Finding a crystal with a chosen minimum direct gap among crystals of space group R3m that contain nitrogen

The task is to find, among 15 crystals of space group R3m that contain nitrogen, a crystal with a minimum direct gap of 0.974 eV, to within 0.090 eV. Each candidate is calculated separately with PBE in VASP. A different method, PBEsol, was used to relax the structures first. The mean atomic mass is already known for every candidate. It is listed below.

```
candidate   mean atomic mass (u)
InSbAsN                    81.38
ZrSi2N4                    29.06
LaN3O6                     27.69
ZrHf2N4                    72.03
CaScTlN2                   63.49
AlBN2                      16.45
ScBN2                      20.95
InBN2                      38.41
ScB4N5                     15.82
Sc2GaIn2N5                 45.93
YSc2In2N5                  47.85
ScGaN2                     35.67
ScAlN2                     24.99
GaAlN2                     31.18
B2PN                       16.65
```

In earlier results for crystals of space group R3m that contain nitrogen, crystals with a higher mean atomic mass mostly show a smaller minimum direct gap. The choice of candidate follows this trend.

Our first calculation is for LaN3O6. The minimum direct gap is 2.325 eV. That is too high, so next we pick a crystal with a higher mean atomic mass: CaScTlN2, at 63.49 u. It gives 2.014 eV. We are above the target, so the next crystal should have a higher mean atomic mass. InSbAsN fits, with 81.38 u, and gives 0.280 eV. From the last two points, a straight line gives a mean atomic mass of about 74.22 u for the target. We pick ZrHf2N4, whose mean atomic mass of 72.03 u is nearest, and obtain 0.938 eV. That value is near enough to the target, and we stop here with this crystal.